One at a time, 14 crystals of two elements are calculated with rSCAN in GPAW until one reaches a maximum zone-centre phonon frequency without LO shift of 848.61 cm⁻¹, within 20.00 cm⁻¹. The mean atomic mass is already known for every candidate:

```
candidate,structure,mean atomic mass (u)
CdSe,zinc blende,96
PbSe,rock salt,143
AlRh,CsCl type,65
SrS,rock salt,60
YAs,rock salt,82
AlPd,CsCl type,67
RbBr,rock salt,83
NbC,rock salt,52
SiC,wurtzite,20
Li2Te,antifluorite,47
InN,zinc blende,64
BaS,rock salt,85
AlAs,wurtzite,51
NbMo,CsCl type,94
```

For crystals of two elements, earlier results show mean atomic mass and maximum zone-centre phonon frequency without LO shift mostly moving in opposite directions. A higher mean atomic mass therefore points to a lower maximum zone-centre phonon frequency without LO shift.

1. The first candidate is YAs, with a maximum zone-centre phonon frequency without LO shift of 177.03 cm⁻¹.
2. Too low, so the search moves to a lower mean atomic mass and takes SiC (20 u), which yields 848.51 cm⁻¹.

This is the crystal the search was looking for.